### AlRu (CsCl type): finding the pressure that gives the wanted lattice parameter a

I want to know at which pressure the lattice parameter a of AlRu (CsCl type) reaches 2.9843 Å, within 0.0020 Å. I answer this with RPBE calculations in SIESTA 5.4.2. The available runs cover 0, 2.5, 5 and 7.5 GPa and nothing in between.

Starting at 0 GPa, I obtain 3.0221 Å. With the value too high, I used what is known from physics: pressure usually shortens the lattice parameters. That pointed me to 2.5 GPa, and the run gave 3.0093 Å. By a linear estimate from the last two runs, the target lies near 7.4 GPa. I run the closest available setting, 7.5 GPa, and get 2.9856 Å. That is within the tolerance, so I ended the search here after three runs.